For BiFeO3 (R3c), the question is which biaxial strain in the (0001) plane brings the density to 8.01 g/cm³, within 0.01 g/cm³. Runs with PBE in VASP 6.6.1 settle it. Calculations are available only at the following settings: 0, +0.5, +1 and +1.5 %.

A first calculation at +1.5 % yields 7.97 g/cm³.
The value so far is too low. Since stretching a crystal usually lowers its density, the next setting lies on the side that corrects this, and it is +0.5 %. It gives 8.08 g/cm³.
By a linear estimate from the two latest runs the target lies at about +1.14 %, so the next run is made at +1 %, the nearest setting available. It gives 8.03 g/cm³.
Neither +1 % nor +1.5 % gives a result within the tolerance, although the target of 8.01 g/cm³ lies between them and they are neighbours among the available settings. Of the two, +1 % is closer, at 8.03 g/cm³. Drawing a straight line between the two results, one reaches the target at about +1.17 %.